Goal: find the biaxial strain in the (001) plane at which TiNbN2 (P4/mmm) has a density of 6.81 g/cm³, give or take 0.02 g/cm³. Method: mBEEF in VASP 6.6.1. The settings we could run are -1.6, -0.8, 0, +0.8 and +1.6 %. Nothing in between was computed.

Starting at 0 % gives 6.97 g/cm³.

Stretching a crystal usually lowers its density. Given that the value is too high, +1.6 % is the sensible next setting, and it gives 6.80 g/cm³.

That meets the target of 6.81 g/cm³ within the tolerance. The search is finished.